Adjusting share of As replaced by P to reach a target formation energy in Al2InAs3 (P3m1)

For Al2InAs3 (P3m1), the share of As replaced by P is varied until the formation energy comes to -0.3567 eV/atom within 0.0050 eV/atom, with each run calculated by PBEsol in GPAW. For now, the runs are limited to the settings 0, 33.3, 50, 83.3 and 100 %.

Starting at 100 %, the calculation gives -0.4341 eV/atom.

Too low at the extreme setting means the remaining settings are all on one side. The next run uses 50 % and returns -0.3688 eV/atom.

A straight line through the last two runs reaches the target at about 41 %. The nearest available setting is 33.3 %, which gives -0.3557 eV/atom.

Being within the tolerance, this result concludes the search.